# A crystal with a chosen volume per atom among crystals that contain nitrogen

Using SCAN in VASP 6.6.1, we calculate the volume per atom of 10 crystals that contain nitrogen one after another until one reaches 23.1 Å³ within 0.4 Å³.

Each candidate's mean atomic mass, known in advance, appears in the table below.

```
candidate    structure  mean atomic mass (u)
NbVCN             P3m1                  42.5
ZnCd3N           Pm-3m                  83.3
CoN        zinc blende                  36.5
In3Sb2N           Immm                 100.3
TiN          rock salt                  30.9
WMoN2             Imm2                  77.0
YAl3In4N8           Cm                  46.3
GaInN2           P-6m2                  53.1
GaBPN             P3m1                  31.4
ZrHf3N4         P4/mmm                  85.3
```

In earlier results for crystals that contain nitrogen, the volume per atom is mostly larger where the mean atomic mass is higher. This guides which candidate we examine next.

For NbVCN, the first candidate, we obtain a volume per atom of 9.8 Å³.

Since the result is too low, the next candidate has a higher mean atomic mass. For In3Sb2N (100.3 u), we obtain 23.3 Å³.

This crystal therefore matches the target of 23.1 Å³, and the search stops after two runs.